Search among 10 films that contain cadmium for a surface energy of 0.22 J/m², within 0.01 J/m². Each surface energy is calculated separately, with PBE in GPAW.

The table lists the mean nearest-neighbour distance of each candidate. The values come from earlier calculations.

| candidate | crystal structure | film | mean nearest-neighbour distance (Å) |
|---|---|---|---|
| ZnCd4Te5(100) | Imm2 | 9.2 Å | 2.74 |
| CdSe(110) | zinc blende | 4.4 Å | 2.59 |
| CdHgTeSe(11-20) | R3m | 9.1 Å | 2.69 |
| MgCdS2(11-20) | P3m1 | 6.2 Å | 2.44 |
| CdHg2Te2S(11-20) | P3m1 | 9.1 Å | 2.68 |
| ZnCdSe2(11-20) | R3m | 4.2 Å | 2.45 |
| Mg3Cd3Te2SeS3(10-10) | P31m | 6.5 Å | 2.51 |
| CdSnTe3(11-20) | R3m | 6.5 Å | 2.80 |
| CdSnTe2(11-20) | R-3m | 4.4 Å | 2.85 |
| Cd2SeS(11-20) | R3m | 6.4 Å | 2.54 |

Among films that contain cadmium, earlier results link the two properties. When the mean nearest-neighbour distance is larger, the surface energy is mostly lower. The choice follows this.

Start with Cd2SeS(11-20). Result: 0.33 J/m². Since the result is too high, the next candidate has a larger mean nearest-neighbour distance. This is CdHgTeSe(11-20), with 2.69 Å. Its result: 0.15 J/m². Draw a straight line through the last two results. The target falls at a mean nearest-neighbour distance of roughly 2.63 Å. Next: CdSe(110), with 2.59 Å. It gives 0.22 J/m². That is close enough to 0.22 J/m². This crystal is the answer.